The target is a formation energy of −0.72 eV/atom, within 0.10 eV/atom. There are 11 crystals that contain barium to choose from. Each is calculated in turn with PBEsol in VASP. The table below shows the volume per atom for each candidate. The values come from earlier calculations.

| candidate | structure | volume per atom (Å³) |
|---|---|---|
| BaZrAl8 | C2/m | 20.4 |
| Ba2MnMoO6 | P4/mmm | 12.7 |
| BaSnC2S2N2Cl2 | Pm | 21.3 |
| BaSr3F8 | R-3m | 16.9 |
| Ba2ScNbO6 | Fm-3m | 13.7 |
| Ba3ZrRu2O9 | P4/mmm | 13.3 |
| BaInBi | P6_3/mmc | 36.2 |
| BaAlPt | P-6m2 | 26.6 |
| BaMnWSnO6 | F-43m | 13.1 |
| BaCaZrTiO6 | F-43m | 13.1 |
| Ba2Sc4ZrTiO12 | Pm | 12.5 |

We choose candidates using a trend in earlier results for crystals that contain barium. In these, the formation energy is mostly higher when the volume per atom is larger. First, Ba3ZrRu2O9 is calculated. The result is −2.40 eV/atom. This is under the target. Next is BaSnC2S2N2Cl2, with a larger volume per atom of 21.3 Å³. The result is −0.66 eV/atom. The result is close enough to the target of −0.72 eV/atom. This crystal is the answer, found after two runs.